Using VASP 6.6.1 and rVV10, we look for the biaxial strain in the (0001) plane at which the calculated minimum direct gap of Ge2Sb2Te5 (P-3m1) equals 0.246 eV, allowing a deviation of 0.006 eV. The set of possible settings is fixed: runs can be made at 0, +1, +2 and +3 %, but not at any other value.

As a starting point we take +2 %, and the result is 0.282 eV. The value lies above the target. Since one run does not show the direction, we try +1 % next, which gives 0.320 eV. The linear estimate based on the last two runs is about +2.9 %. Since +3 % is the nearest setting we have, we run there and find 0.249 eV. This meets the target of 0.246 eV within the tolerance, and the search is complete.